This section finds the shear strain between [001] and [010] that gives KNbO3 (Amm2) a minimum direct gap of 2.969 eV. The tolerance is 0.010 eV. revPBE calculations in SIESTA are used. Calculations can be done at 0, +1.5, +3 and +4.5 % only.

First run: 0 %, giving 3.084 eV. The starting setting was at the edge of the range, and its value is too high. So the search can only move one way. Next is +3 %, with a result of 2.967 eV. This lies within the tolerance. The search stops here, after two runs. The exact target of 2.969 eV lies at about +2.95 %, by interpolation between runs.